### Dependence of the band gap of Al4SeC2S (I-4) on shear strain between [100] and [001], with a search for a set value

The question addressed here is at which shear strain between [100] and [001] the band gap of Al4SeC2S (I-4) equals 1.27 eV to within 0.01 eV. Calculations with TM in VASP are used to answer it. The available runs are restricted to the settings 0, +1.8, +3.6 and +5.4 %.

The initial run is made at +3.6 % and gives 1.35 eV.

As the value is too high and its dependence on the setting is not yet known, the next run is placed at +1.8 %. It gives 1.42 eV.

A straight line through the last two runs reaches the target at about +5.7 %. The nearest available setting is +5.4 %, which gives 1.27 eV.

The value is within the tolerance of the target, so the search stops here, after three runs in total.